Finding a set density among crystals that contain beryllium

This entry searches 12 crystals that contain beryllium for one with a density of 4.807 g/cm³, within 0.100 g/cm³. Candidates are calculated one by one with rSCAN in VASP 6.6.1. The table lists the mean atomic mass of all candidates, known beforehand.

```
candidate     structure  mean atomic mass (u)
Be2C       antifluorite                    10
MgBe2As2          P-3m1                    38
ZnBeSe2            P3m1                    58
Be4Te3Se          P-43m                    62
Be3Sb2            P-3m1                    54
BeO            wurtzite                    13
Be5Al4Fe2          C2/m                    24
MgBe2P2           P-3m1                    21
BeTe        zinc blende                    68
LaYBe3As4         P-6m2                    62
BeCd2Te2S         I-4m2                    87
BeO            P4_2/mnm                    13
```

In earlier data on crystals that contain beryllium, candidates whose mean atomic mass is higher mostly also have a density that is higher. The next pick relies on this. MgBe2As2 is calculated first. It gives 4.034 g/cm³. Too low, so the search moves to a higher mean atomic mass. ZnBeSe2 has 58 u and gives 4.837 g/cm³. That matches 4.807 g/cm³. Search done after two runs.